We look for the thickness of a film with (110) faces at which CaHg (CsCl type) has a mean nearest-neighbour distance of 3.221 Å. A difference of 0.001 Å is allowed. The runs use r2SCAN in VASP. Only a fixed set of settings can be used. These are 7.9, 10.5, 13.1 and 15.8 Å.

The first setting is 7.9 Å. It gives 3.206 Å.
The first run already sat at an end of the range and came out too low. So the search can only move in one direction. We try 13.1 Å next. It gives 3.211 Å.
The step helped, but too little. A run further on, at 15.8 Å, gives 3.222 Å.
The value matches 3.221 Å within the tolerance, and no further run is needed.